Which of 11 crystals of two elements has a product of resistivity and mean free path of 13.102 ×10⁻¹⁶ Ω m², within 0.300 ×10⁻¹⁶ Ω m²? To find out, we calculate the product of resistivity and mean free path with r2SCAN in the unnamed code, one candidate at a time.

For each candidate, the volume per atom is known from previous calculations. These values are collected here.

| candidate | volume per atom (Å³) |
|---|---|
| ZrCl2 (fluorite) | 21.11 |
| AuIr (WC type) | 15.87 |
| W3Mo2 (I4/mmm) | 15.79 |
| AlPt (I4_1/amd) | 14.48 |
| WN (WC type) | 10.18 |
| Nb3Pd (Cmmm) | 17.09 |
| GaAu (P4/nmm) | 17.57 |
| ScS (rock salt) | 17.66 |
| TaNb2 (cubic Laves) | 18.50 |
| Hf2Au (I4/mmm) | 20.30 |
| Au5Sn (R32) | 18.39 |

Our choice was guided by earlier results for crystals of two elements, which show that those with a larger volume per atom mostly also have a larger product of resistivity and mean free path.

We begin the search with AuIr and obtain a product of resistivity and mean free path of 6.618 ×10⁻¹⁶ Ω m². That lies below the target, so we move to Hf2Au, which has a larger volume per atom of 20.30 Å³. The calculation gives 22.267 ×10⁻¹⁶ Ω m². The last two results define a straight line, which meets the target at a volume per atom of about 17.71 Å³. Of the remaining candidates, ScS with 17.66 Å³ is nearest to this, and it gives 8.688 ×10⁻¹⁶ Ω m². A straight line through the last two results puts the target at a volume per atom of about 18.52 Å³. Of the candidates left, TaNb2 comes nearest, with 18.50 Å³, and it gives 12.955 ×10⁻¹⁶ Ω m². This is the crystal we were looking for, so the search ends here after four runs.